The aim is to find the strain along [001] under uniaxial stress at which the transverse strain of Cu5Pt (Cmmm) reaches 0.465 %, within 0.080 %. This is determined by calculations with PBEsol in GPAW. No settings other than -2, -1, +1 and +2 % are accessible in the calculations.

An initial calculation at +1 % resulted in -0.396 %. Because a crystal that is stretched in one direction usually shrinks across it, a result that is too low indicates on which side the next setting lies. -1 % was therefore run, giving 0.418 %. This lies within the tolerance, and the search was completed.